Using VASP with PBEsol, we search for the pressure that gives AlAg (Cmmm) a lattice parameter c of 4.4585 Å, accepting any result within 0.0060 Å of this value. The setup permits computations at 0, 2.5, 5 and 10 GPa, and no further settings are included in the series.

A first calculation at 0 GPa gives a value of 4.5818 Å. As the current result is too high and pressure usually shortens the lattice parameters, the search continues on the side this indicates, with 2.5 GPa. That run gives 4.5448 Å.

A linear estimate based on the two latest runs puts the target near 8.3 GPa. Running at 10 GPa, the nearest available setting, we obtain 4.4566 Å. This lies within the tolerance around the target of 4.4585 Å, so the search ends here after three runs.